Calculations with PET-OMAD-S in UPET 0.3.1 were used to find the pressure that brought the lattice parameter c of Si7Ge4C3 (Imm2) to 35.615 Å, within 0.040 Å. Runs were possible only at 0, 2.5, 5 and 10 GPa.

The first run, at 0 GPa, gave 35.869 Å. The value so far was too high. Since pressure usually shortens the lattice parameters, the next run used 2.5 GPa, on the side this pointed to, and gave 35.638 Å. That met the target within the tolerance. The search was closed after two runs.